This report covers a search for the biaxial strain in the (11-20) plane that gives In2S3 (R-3c) a band gap of 0.51 eV within 0.02 eV, based on PBEsol calculations in GPAW. The search is confined to -1.5, 0, +1.5 and +3 %, since runs are possible at these settings only.

Starting at -1.5 %, the result is 0.56 eV. With +1.5 %, the next run gives 0.37 eV. This follows from the first run, which used the outermost setting and returned a value that was too high, so only one side of the range was left to search. With the target bracketed by -1.5 % and +1.5 %, the intermediate setting 0 % is chosen. It gives 0.48 eV. No available setting meets the target. Settings -1.5 % and 0 % are adjacent and bracket 0.51 eV, yet both miss it by more than the tolerance. Closest result: 0 %, with 0.48 eV. A straight line between the two results crosses the target near -0.6 %.

For reference, the following table gives every run made so far, in chronological order.

| strain (%) | band gap (eV) |
|---|---|
| -1.5 | 0.56 |
| 1.5 | 0.37 |
| 0 | 0.48 |